Among crystals of space group P4/nbm, one crystal with the wanted lattice parameter a

Calculations with PBE in VASP are made for one candidate after another, to find which of 14 crystals of space group P4/nbm has a lattice parameter a of 6.85 Å within 0.07 Å.

The table below gives the known mean atomic mass of every candidate.

```
candidate  mean atomic mass (u)
Tm2Al12Ni                    48
Pr2Ga12Ni                    78
HoCo2S4                      59
ZrTiS4                       45
ZrHfO4                       56
LaAl2BiO6                    50
Hf4AlGa                     135
Er2Ga12Ni                    82
Dy2Al12Ni                    47
SiCO4                        17
ZrTiO4                       34
AuBi4                       207
PtBi4                       206
HfTiO4                       48
```

Among crystals of space group P4/nbm, a higher mean atomic mass has in earlier results mostly gone with a larger lattice parameter a. The search makes use of this.

The calculation for PtBi4, the first candidate, gives a lattice parameter a of 6.72 Å. The result falls short of the target, so the search turns to a higher mean atomic mass. With AuBi4, whose mean atomic mass is 207 u, the value is 6.90 Å. This crystal is the one sought, and the search ends here.